Finding the biaxial strain in the (0001) plane that gives Hf3Se5S (R3) a chosen density

At which biaxial strain in the (0001) plane does Hf3Se5S (R3) have a density of 7.23 g/cm³, within 0.01 g/cm³? Calculations with r2SCAN+D3(BJ) in GPAW provide the answer. It is worth keeping in mind that the runs are limited to a fixed set of settings, namely -1, -0.5, 0, +0.5 and +1 %.

Our first run is at +0.5 %. It gives 7.16 g/cm³. Our current result is too low. We know from physics that stretching a crystal usually lowers its density. This points to -0.5 % as the next setting, and the calculation gives 7.27 g/cm³. Drawing a straight line through the last two results, we expect the target near -0.14 %. We run the closest available setting, 0 %, and obtain 7.21 g/cm³. The search therefore ends without a setting that reaches the target within the tolerance. The results for -0.5 % and 0 %, which sit next to each other in the range, bracket the target of 7.23 g/cm³, but both lie outside the tolerance. The best we can report is 0 %, with 7.21 g/cm³, and a linear interpolation places the target at roughly -0.17 %.